**Search among films that contain antimony for a target work function**

This section describes how I searched 12 films that contain antimony for a work function of 4.537 eV (within 0.050 eV), computing the work function for each candidate in turn with PBEsol in the unnamed plane-wave code.

For reference, the candidates and their mean nearest-neighbour distance, known from earlier calculations, are:

```
candidate           crystal structure                     film  mean nearest-neighbour distance (Å)
InNi2Pd2SnSb2(100)                  –   7 Å, Sn at the surface                                 2.55
LaSb(001)                   rock salt                   13.1 Å                                 3.19
YScSb(100)                     P4/nmm                    4.3 Å                                 2.99
MnRhSb(110)              half-Heusler                    6.4 Å                                 2.56
InSb(100)                       I-4m2                   11.6 Å                                 3.02
ThSbTe(100)                    P4/nmm                    6.6 Å                                 3.10
AgSbSe(010)                      Pnma                   10.7 Å                                 2.56
AuSn2Sb2(100)                    Aea2                   13.1 Å                                 2.75
Pt2Bi3Sb(0001)                    R-3                   11.9 Å                                 2.73
NiSb2(010)                       Pnnm                   12.5 Å                                 2.49
SrCaSb(100)                    I4/mmm                    7.2 Å                                 3.24
SnSb(100)                           –  15 Å, Sn at the surface                                 3.03
```

I picked the next candidate using a trend seen in earlier results for films that contain antimony, where those with a larger mean nearest-neighbour distance mostly have a smaller work function.

For the first candidate, SnSb(100), the calculation gives 4.302 eV.

The value is below the target. Moving to a smaller mean nearest-neighbour distance, I calculated YScSb(100), whose mean nearest-neighbour distance is 2.99 Å, and found 3.336 eV.

The result of YScSb(100) departs from the expected trend and moves away from the target, so more than the mean nearest-neighbour distance is involved. The search went on. Since the result falls short of the target, the next candidate has a smaller mean nearest-neighbour distance. I took NiSb2(010) (2.49 Å) and obtained 4.564 eV.

This crystal is therefore the one I was looking for.